Selection of a crystal with a target effective electron mass from crystals of four elements

From a set of 11 crystals of four elements, a crystal with an effective electron mass of 0.38 mₑ, allowing a deviation of 0.03 mₑ, is to be found. Each candidate is calculated individually in VASP 6.6.1 at the rev-vdW-DF2 level. Relaxed structures from PBEsol served as input for the calculations reported here.

Below, each candidate is listed with its band gap from earlier calculations.

```
candidate           band gap (eV)
Cs2Pb2Br5Cl (Fmm2)            1.8
MgGa2TeSe3 (P1)               1.6
GaInC3N6 (R3c)                2.0
La2ScAlO6 (P4/mmm)            3.0
Sr2HfTiO6 (Pmm2)              2.5
MgZn2CdTe4 (Pm)               1.0
Mg2ZnCdTe4 (Pm)               1.5
Ca12AsP3N4 (Pm)               1.1
Ba2LaSbO6 (C2/m)              4.0
Sc2AlIn3N6 (Cm)               1.3
K2Hg3Pb2S8 (C2)               0.8
```

The choice of candidates is guided by earlier results for crystals of four elements, in which a larger band gap mostly goes with a larger effective electron mass.

The search starts with GaInC3N6, which gives 0.92 mₑ. A smaller band gap is sought in the next candidate because the last result lies above the target. This leads to MgZn2CdTe4, with 1.0 eV, which gives 0.10 mₑ. A linear estimate from the last two results places the target near a band gap of 1.3 eV. The closest remaining candidate is Sc2AlIn3N6, at 1.3 eV, which yields 0.20 mₑ. Drawing a straight line through the last two points, the target should sit near a band gap of 1.8 eV. Cs2Pb2Br5Cl is nearest among those left, with 1.8 eV, and comes out at 0.23 mₑ. The search was concluded without a match after four runs. Based on the results obtained and the rule used to guide the search, the sought crystal is expected to have a band gap between 1.8 eV and 2.0 eV, but none of the untried candidates falls within this range. The closest result was obtained for Cs2Pb2Br5Cl, with 0.23 mₑ.